### Lattice parameter a of TaNbSe3 (P2_1/m) as a function of pressure

Here the lattice parameter a of TaNbSe3 (P2_1/m) should come out at 6.5194 Å, within 0.0090 Å. The unknown is the pressure. We search for it with PBE runs in GPAW. Calculations can be run at 0, 2, 4 and 6 GPa, and at no other setting.

Run one, at 2 GPa, returns 6.5738 Å. So far the value is too high. Since pressure usually shortens the lattice parameters, the search moves to 6 GPa. The result is 6.4733 Å. A straight line through the last two runs reaches the target at about 4.2 GPa. The nearest setting available is 4 GPa. It gives 6.5190 Å. The target is met, so the search finishes.